**Which of the films that contain aluminium reaches the wanted ionisation energy**

The question here is which of 12 films that contain aluminium has an ionisation energy of 5.780 eV, within 0.200 eV. The ionisation energy is calculated for one candidate at a time with HSE06@PBE in GPAW. Structural relaxation was carried out earlier with r2SCAN, and the relaxed structures served as input for these calculations. As a starting point, the workflow draws on earlier calculations of the band gap, listed here for every candidate.

| candidate | crystal structure | film | band gap (eV) |
|---|---|---|---|
| AlInO3(11-20) | R3m | 8.1 Å | 3.150 |
| AlIn2As3(100) | I-4m2 | 6.3 Å | 0.934 |
| GaAlP2(11-20) | P3m1 | 5.8 Å | 1.919 |
| Al2SbP(11-20) | P3m1 | 10.2 Å | 1.560 |
| AlN(10-10) | wurtzite | 10.8 Å | 3.955 |
| AlGaSbAs(11-20) | P3m1 | 4.2 Å | 2.243 |
| K2NaAlF6(110) | Fm-3m | 5.7 Å | 7.419 |
| AlGa2InP4(010) | Cm | 5.9 Å | 1.877 |
| AlGaS3(001) | C2/m | 20.3 Å | 2.647 |
| Al4GaP5(100) | Imm2 | 7.8 Å | 2.175 |
| AlAs(001) | Pa-3 | 13.9 Å | 1.734 |
| TaAlO4(110) | I4_1md | 9.2 Å | 5.002 |

Earlier results for films that contain aluminium indicate that a larger band gap mostly goes with a higher ionisation energy, and the workflow uses this to choose among the candidates.

The search starts with AlIn2As3(100), and the calculation gives 5.359 eV.

The result falls short of the target, so the search moves to Al2SbP(11-20), whose band gap of 1.560 eV is larger. It gives 5.249 eV.

For Al2SbP(11-20) the value moved away from the target, which the rule of thumb did not predict. The band gap therefore does not decide the outcome alone, and the search continues. With the last result too low, AlGaSbAs(11-20) is chosen next for its larger band gap of 2.243 eV. Its calculation gives 5.703 eV.

This crystal satisfies the target within the tolerance, which ends the search after three runs.